# FeAsS (P2_1/c): the biaxial strain in the (100) plane that gives a chosen mean nearest-neighbour distance

The mean nearest-neighbour distance of FeAsS (P2_1/c) is to be brought to 2.18 Å, within 0.01 Å, by choosing the biaxial strain in the (100) plane. The calculations use VASP 6.6.1 with LDA. Calculations can be done at -3, -2, -1 and 0 % and at no other setting.

The first value, obtained at 0 %, is 2.21 Å. It is known that stretching a crystal usually moves its atoms apart. With the current value too high, the search continues at -1 %, which yields 2.20 Å. By a linear estimate from the last two runs, the target lies at about -3.0 %. The next run is at -3 %, the nearest available setting, and gives 2.16 Å. A linear estimate from the last two runs puts the target at about -2.0 %. The nearest available setting, -2 %, gives 2.18 Å. With this value the target of 2.18 Å is met, and no further run is needed.